### Searching crystals that contain zinc for a chosen minimum direct gap

The search covers 13 crystals that contain zinc, looking for one with a minimum direct gap of 1.12 eV, within 0.08 eV. Each candidate is calculated separately with optPBE-vdW in VASP. Earlier calculations supply one number per candidate, the mean nearest-neighbour distance:

```json
[
  {"candidate": "Zn2SiSnAs4 (I-4)", "mean nearest-neighbour distance (Å)": 2.4692},
  {"candidate": "InGaZnO4 (R3m)", "mean nearest-neighbour distance (Å)": 2.0139},
  {"candidate": "ZnCd2C3N6 (C2/m)", "mean nearest-neighbour distance (Å)": 1.5132},
  {"candidate": "NaZn2AlTe4 (I-42m)", "mean nearest-neighbour distance (Å)": 2.7115},
  {"candidate": "Mg2ZnCdO4 (P3m1)", "mean nearest-neighbour distance (Å)": 2.0171},
  {"candidate": "ZnCuAgSiSe4 (I-4)", "mean nearest-neighbour distance (Å)": 2.4205},
  {"candidate": "ZnS (P3m1)", "mean nearest-neighbour distance (Å)": 2.3673},
  {"candidate": "Zn3Be2Se4S (I-4m2)", "mean nearest-neighbour distance (Å)": 2.3537},
  {"candidate": "ZnS (R3m)", "mean nearest-neighbour distance (Å)": 2.3667},
  {"candidate": "ZnS (wurtzite)", "mean nearest-neighbour distance (Å)": 2.3674},
  {"candidate": "Zn2AlAuTe4 (I-42m)", "mean nearest-neighbour distance (Å)": 2.6871},
  {"candidate": "ZnAlPSe (R3m)", "mean nearest-neighbour distance (Å)": 2.3987},
  {"candidate": "ZnGeO3 (R-3)", "mean nearest-neighbour distance (Å)": 1.9268}
]
```

Among crystals that contain zinc, a larger mean nearest-neighbour distance has mostly gone with a smaller minimum direct gap in earlier results, and the search uses this to pick candidates.

The search starts with Mg2ZnCdO4, whose minimum direct gap turns out to be 0.85 eV. The result is too low. Aiming higher, we pick a candidate with a smaller mean nearest-neighbour distance, namely ZnGeO3 with 1.9268 Å, and obtain 2.28 eV. The last two results, taken along a straight line, suggest a mean nearest-neighbour distance of about 2.0001 Å. Among the remaining candidates, InGaZnO4 with 2.0139 Å lies closest. Its result is 1.12 eV. That is close enough to the target to end the search, after three runs, with this crystal.